**The longitudinal speed of sound of LaTe (rock salt) as a function of share of Te replaced by P**

At which share of Te replaced by P the longitudinal speed of sound of LaTe (rock salt) reaches 5.102 km/s, within 0.050 km/s, is determined below by a series of PBEsol calculations in Quantum ESPRESSO. The available runs are restricted to the settings 25, 50, 75 and 100 %.

A first calculation at 75 % gives 4.832 km/s. As the value is too low and its dependence on the setting is not yet known, the next run is placed at 50 %. It gives 4.486 km/s. A straight line through the last two runs reaches the target at about 95 %. The nearest available setting is 100 %, which gives 5.126 km/s. This lies within the tolerance, and the search is complete after three runs.